The aim here is to find the biaxial strain in the (0001) plane at which the mean nearest-neighbour distance of NaSbO3 (R-3) equals 2.0561 Å to within 0.0010 Å. The calculations use LDA as implemented in CP2K. Calculations are available only at -1, -0.5, 0, +0.5 and +1 %.

A first calculation at 0 % yields 2.0537 Å. It is known that stretching a crystal usually moves its atoms apart. Given a result that is too low, the search continued with +1 %, which gave 2.0636 Å.

With the target bracketed by 0 % and +1 %, the next calculation uses +0.5 %, yielding 2.0589 Å. No available setting meets the tolerance. The results for 0 % and +0.5 %, which are neighbours, bracket the target of 2.0561 Å without reaching it. Of the two, 0 % comes closest at 2.0537 Å. Linear interpolation places the target at about +0.23 %.